I search 8 crystals of space group Cmmm for a minimum direct gap of 3.646 eV ± 0.040 eV, calculating one candidate after another with AM05 in Quantum ESPRESSO.

I start from the mean nearest-neighbour distances of the candidates, which earlier calculations provide:

```
candidate,mean nearest-neighbour distance (Å)
HfSnO4,2.0775
Ta2O5,1.9379
ZrHfO4,2.0901
GeSnO4,1.9314
ZrSnO4,2.0852
HfSiO4,1.8526
HfTiO4,1.9863
TiSnO4,1.9805
```

Within crystals of space group Cmmm, earlier results link a larger mean nearest-neighbour distance to a larger minimum direct gap in most cases. I let this steer the search. My first run is for HfSiO4. The minimum direct gap is 1.830 eV. Below the target, so the next candidate should have a larger mean nearest-neighbour distance. ZrSnO4, at 2.0852 Å, gives 2.084 eV. That is too low, so I turn to a crystal with a larger mean nearest-neighbour distance: ZrHfO4, at 2.0901 Å. It gives 3.655 eV. This is the crystal I was looking for, so the search ends here.